# Strain normal to the plane of Cd2TeSe (Cm) as a function of biaxial strain in the (001) plane

At what biaxial strain in the (001) plane does the strain normal to the plane of Cd2TeSe (Cm) reach 0.8 %, within 0.2 %? Calculations with PBEsol in VASP answer this. For this search, the available settings are -2, -1, +1 and +2 %. Values in between cannot be calculated.

Run one is at +1 %. It yields −0.9 %. We know that a crystal that is stretched in a plane usually gets thinner across it. The current value is too low. This points to −1 % as the next setting. The result is 0.9 %. Close enough. The target of 0.8 % is reached, and the search ends after two runs. An interpolation between runs suggests exactly 0.8 % at roughly −0.89 %.